On the biaxial strain in the (001) plane required for a given volume per atom in CoCu4IrWMo (Amm2)

This page records a search for the biaxial strain in the (001) plane that brings the volume per atom of CoCu4IrWMo (Amm2) to 13.027 Å³ (tolerance 0.010 Å³), using r2SCAN as implemented in VASP 6.6.1. Calculations are available only at -1, -0.5, 0, +0.5 and +1 %.

The first run, at 0 %, gives 12.924 Å³. So far the value is too low. It is known that stretching a crystal usually gives it more volume. The search therefore continues with +1 %, and the result is 13.031 Å³.

The tolerance is satisfied with this run, which concludes the search after two runs. Between the runs, interpolation gives about +0.963 % as the setting for precisely 13.027 Å³.